This search goes through 14 crystals with the wurtzite structure to find one whose Debye temperature is 365 K, within 20 K. Candidates are run one at a time with MACE-MPA-0 in MACE.

To guide the choice, here is the mean atomic mass of every candidate, known before the search.

| candidate | mean atomic mass (u) |
|---|---|
| HgSe | 140 |
| GeC | 42 |
| GaN | 42 |
| AlSb | 74 |
| InN | 64 |
| CdS | 72 |
| MgO | 20 |
| InSb | 118 |
| SiGe | 50 |
| SnC | 65 |
| AlP | 29 |
| ZnS | 49 |
| CdTe | 120 |
| ZnSe | 72 |

In earlier results for crystals with the wurtzite structure, the Debye temperature has mostly been lower where the mean atomic mass is higher, so the mean atomic mass serves as a guide for picking candidates.

The first candidate is GeC, and its Debye temperature comes out as 626 K.

Too high, so we choose a higher mean atomic mass. The next candidate is AlSb (74 u), which gives 260 K.

A straight line through the last two results puts the target at a mean atomic mass of about 65 u. Of the candidates left, SnC comes nearest (65 u), and it gives 358 K.

Since this matches 365 K within the tolerance, the search ends with this crystal.